Screening crystals of four elements by effective electron mass

We ask which of 13 crystals of four elements has an effective electron mass of 0.28 mₑ, within 0.02 mₑ. We compute the effective electron mass for one candidate at a time with r2SCAN in the unnamed plane-wave code.

The following table lists the minimum direct gap of every candidate from earlier calculations.

| candidate | structure | minimum direct gap (eV) |
|---|---|---|
| Sc2Al2InN5 | C2/m | 2.429 |
| Ca4BiPO | I4mm | 1.575 |
| YAl6InO12 | P1 | 4.579 |
| Al3Si5N9O | Pbcm | 2.249 |
| Al2Ag2SeS3 | C2 | 2.318 |
| AlGa2Sb2As | C222_1 | 0.788 |
| Ga2InBN4 | P3m1 | 1.264 |
| Mg4ZrHfO8 | C2/m | 4.590 |
| Pb8Te4SeS3 | R-3m | 0.870 |
| ScZnAlO4 | Imma | 4.046 |
| Ba3Zr2HfO9 | P4/mmm | 3.990 |
| La2YAlO6 | P4/mmm | 2.275 |
| Ca4BiAsO | I4mm | 1.626 |

In earlier results for crystals of four elements, a larger minimum direct gap usually accompanies a larger effective electron mass. Candidates are chosen with this in mind. The first candidate is Ga2InBN4. Its effective electron mass comes out as 0.20 mₑ. The result undershoots. A larger minimum direct gap should help, so we take Ca4BiAsO (1.626 eV). It returns 0.27 mₑ. With this result inside the tolerance, the search identifies this crystal and stops.